**Finding the strain along [110] under uniaxial stress that gives SiC (zinc blende) a set volume per atom**

This section looks at the volume per atom of SiC (zinc blende). We look for the strain along [110] under uniaxial stress where it equals 10.34 Å³, within 0.01 Å³. All runs use r2SCAN in GPAW. Only the following settings are possible for the runs: -2.4, -1.6, -0.8 and 0 %.

We start at −1.6 %. The result is 10.28 Å³.

It is known that stretching a crystal usually gives it more volume. The current value is too low, so the next setting was −0.8 %. This run gave 10.34 Å³.

This is within the tolerance of the target, so the search ends.